The task is to find the biaxial strain in the (100) plane at which Sr2Pd4SbAs2P (P4mm) has a mean nearest-neighbour distance of 2.6837 Å. A result within 0.0005 Å counts. We use PBEsol in CP2K. We can only run the calculation at a fixed set of settings. These are 0, +0.8, +1.6 and +2.4 %.

Run one, at 0 %, gives 2.6766 Å. Physics tells us that stretching a crystal usually moves its atoms apart. The value is too low, so we step to +0.8 %. The result is 2.6800 Å.

Draw a straight line through the last two runs. It reaches the target at about +1.67 %. The nearest available setting is +1.6 %. It gives 2.6836 Å. That meets the tolerance. No further runs are needed.